We search 11 films that contain arsenic for an electron affinity of 3.76 eV, within 0.03 eV, calculating one candidate after another with PBEsol in VASP. Before these calculations, the structures had been relaxed with LDA. Earlier calculations give the band gap of each candidate. The table below lists them.

| candidate | crystal structure | film | band gap (eV) |
|---|---|---|---|
| ZnGeAs2(110) | – | 8 Å, As at the surface | 0.32 |
| Ga2InAs3(100) | Imm2 | 8.1 Å | 0.94 |
| AlIn3As4(010) | Cm | 10.5 Å | 0.75 |
| Zn2AsBr(11-20) | R3m | 10.1 Å | 0.79 |
| Al2SbAs(11-20) | R3m | 18.7 Å | 0.46 |
| AlB3As2P2(11-20) | R3m | 8.5 Å | 0.32 |
| GaAs(110) | Pa-3 | 12.2 Å | 0.21 |
| AlGaInAs3(11-20) | P3m1 | 8.1 Å | 1.02 |
| AlInSbAs(11-20) | P3m1 | 4.3 Å | 1.55 |
| In3As2P(100) | C2 | 18.9 Å | 0.59 |
| Zn2Ge2As3P(110) | – | 8 Å, P at the surface | 0.40 |

In earlier results for films that contain arsenic, the electron affinity was mostly smaller where the band gap was larger. This tells us which candidate to try next.

Starting with AlGaInAs3(11-20), we get 4.08 eV. Above the target, so a larger band gap is next: AlInSbAs(11-20) with 1.55 eV. Result: 3.77 eV. That is close enough to 3.76 eV. This crystal is the answer, and the search took two runs.